Hunting through crystals of space group R-3m for a target minimum direct gap

Using PBEsol in SIESTA 5.4.2, I searched 10 crystals of space group R-3m for a minimum direct gap of 0.919 eV, within 0.100 eV, one calculation at a time. The geometries were relaxed beforehand, using PBE.

Here is the mean atomic mass of each candidate, known in advance:

```
candidate,mean atomic mass (u)
SnPb4Se3S2,124.85
Al4C3,20.57
Ge5SnN8,42.42
Pb2TeSe,155.24
SiGe,50.36
YAl4N5,26.69
Mg3ZnSi2O8,23.03
KYO2,40.00
KLaO2,52.50
YIn3N4,61.17
```

Among crystals of space group R-3m, earlier results suggest that a higher mean atomic mass mostly goes with a smaller minimum direct gap. That gave me a way to choose.

The first candidate is YIn3N4, and its minimum direct gap comes out as 0.445 eV.

Falling short of the target, I turned to a crystal with a lower mean atomic mass, SiGe at 50.36 u. It gives 0.360 eV.

Against the rule of thumb, the result for SiGe drifted away from the target. The mean atomic mass alone does not decide, and I went on. Falling short of the target, I turned to a crystal with a lower mean atomic mass, YAl4N5 at 26.69 u. It gives 1.228 eV.

By a straight line through the last two points, the target should lie at a mean atomic mass near 35.12 u. I chose KYO2 (40.00 u) and got 4.017 eV.

With KYO2, the value went the wrong way despite the rule of thumb. Clearly the mean atomic mass is not the whole story, and the search continues. Since the value is too high, I chose Ge5SnN8, with a mean atomic mass of 42.42 u, which is higher. The result is 0.976 eV.

That meets the target of 0.919 eV, so this crystal is the one.